**Adjusting the number of layers to set the electron affinity of WSe2 (P6_3/mmc)**

The question was at which number of layers the electron affinity of WSe2 (P6_3/mmc) would reach 3.09 eV, within 0.02 eV. Calculations with HSE06@PBE in GPAW were used to answer it. The atomic positions and cells had been relaxed with PBE+D3(BJ) before the present calculations were made. Only the settings 1, 2, 3 and 4 layers were open to calculation.

The first run, at 3 layers, gave 3.48 eV. As the result lay above the target and the direction was not yet known, a second run was made at 2 layers. This gave 3.37 eV. Since the last step had moved toward the target without reaching it, the search went on to 1 layer. This gave 3.10 eV. It fell within the tolerance, so the search stopped at this point.